Using PBEsol in VASP 6.6.1, I searched for the biaxial strain in the (0001) plane that gives TiSiC2 (P3m1) a volume per atom of 11.59 Å³, within 0.01 Å³. Runs were possible only at -0.75, 0, +0.75 and +1.5 %, so the answer is limited to these settings.

The run at 0 % comes first and gives 11.50 Å³. The value so far is too low. Since stretching a crystal usually gives it more volume, I moved to +0.75 %, which gave 11.54 Å³.

A linear estimate gives about +1.69 %. The nearest setting to that is +1.5 %, where the result is 11.58 Å³. That is close enough to the target of 11.59 Å³, and the search ends here.